## Screening crystals that contain niobium for a chosen maximum zone-centre phonon frequency without LO shift

Which of these 10 crystals that contain niobium has a maximum zone-centre phonon frequency without LO shift of 373 cm⁻¹? We accept anything within 20 cm⁻¹ and check candidates one by one with PET-OMAD-S calculations in UPET.

The table below lists the mean nearest-neighbour distance for each candidate, taken from earlier calculations.

```
candidate              mean nearest-neighbour distance (Å)
Ti2NbCN2 (I4mm)                                     2.0980
TaNbTe5 (Pm)                                        2.6761
ZrNbWC3 (P3m1)                                      2.2195
NbRuSb (half-Heusler)                               2.6510
NbWMo2 (Pm)                                         2.7305
TaNb2P3 (I4/mmm)                                    2.4599
LuNbO4 (I4_1/amd)                                   1.9029
NbWMoSi6 (Fmm2)                                     2.6115
TaNb3C4 (P-6m2)                                     2.1266
Ta2Nb4C3 (C2/m)                                     2.1763
```

To choose the next candidate, we lean on earlier results for crystals that contain niobium, which show that those with a larger mean nearest-neighbour distance mostly have a lower maximum zone-centre phonon frequency without LO shift.

First up is TaNb3C4, with a maximum zone-centre phonon frequency without LO shift of 660 cm⁻¹. The result exceeds the target. The next choice, TaNb2P3 (I4/mmm), has a larger mean nearest-neighbour distance of 2.4599 Å and gives 404 cm⁻¹. The result exceeds the target, so a larger mean nearest-neighbour distance is needed. NbWMoSi6 has 2.6115 Å and gives 395 cm⁻¹. Too high. NbRuSb, whose mean nearest-neighbour distance is 2.6510 Å, is larger in mean nearest-neighbour distance and gives 219 cm⁻¹. Let's take stock after four runs. Going by the results so far and the rule we used to steer the search, the crystal we want should have a mean nearest-neighbour distance between 2.6115 Å and 2.6510 Å. None of the candidates we haven't tried yet falls in that window, so the search ends here without a match. The closest we got was NbWMoSi6, at 395 cm⁻¹.